Calculations with MACE-MPA-0 in MACE are used to identify, among 9 bismuth-doped crystals, a crystal with a change in volume per atom of 3.7 %, within 0.1 %. Candidates are taken one at a time. Values of distance to the site's neighbours from earlier calculations are available for all candidates and are given below.

```
candidate   crystal structure                      defect  mean distance to neighbours (Å)
BaCaSb4                    Pm  Bi-doped, cell of 24 atoms                             3.04
Sn2PbTeSe2               P2_1  Bi-doped, cell of 24 atoms                             3.12
Si3GeSn2N8                 Pm  Bi-doped, cell of 28 atoms                             2.14
Si4Ge3Sn                 P3m1  Bi-doped, cell of 32 atoms                             2.70
SiSn3O8                   R-3  Bi-doped, cell of 24 atoms                             2.31
Si5Sn                    P2/m  Bi-doped, cell of 24 atoms                             2.72
Si5SnC6                    Cm  Bi-doped, cell of 48 atoms                             2.23
PdPtSi2                Pmc2_1  Bi-doped, cell of 32 atoms                             2.80
CdSnP2                    R3m  Bi-doped, cell of 28 atoms                             2.82
```

Previous results for bismuth-doped crystals show distance to the site's neighbours and change in volume per atom varying in opposite directions in most cases, those with a larger distance to the site's neighbours having a smaller change in volume per atom. This was used to direct the search.

1. Starting with Bi-doped CdSnP2, the calculated value is 1.5 %.
2. The result lies below the target, so Bi-doped SiSn3O8, whose distance to the site's neighbours is smaller at 2.31 Å, is calculated next. It yields 3.7 %.

This crystal is therefore the one sought.